Using the unnamed code with HSE06, we determined which biaxial strain in the (001) plane brings the density of Al2Ru (Fddd) to 6.49 g/cm³, allowing a deviation of 0.01 g/cm³. Runs are available at -3, -2, -1 and 0 % and at no other settings.

The initial setting of -3 % results in 6.59 g/cm³. Because stretching a crystal usually lowers its density, a result that is too high points towards -1 %. The calculation at that setting gives 6.39 g/cm³.

A linear estimate based on the last two points places the target near -2.0 %. We therefore ran at -2 %, the closest setting available, and obtained 6.49 g/cm³. As this falls within the tolerance, the search stops, having taken three runs in total.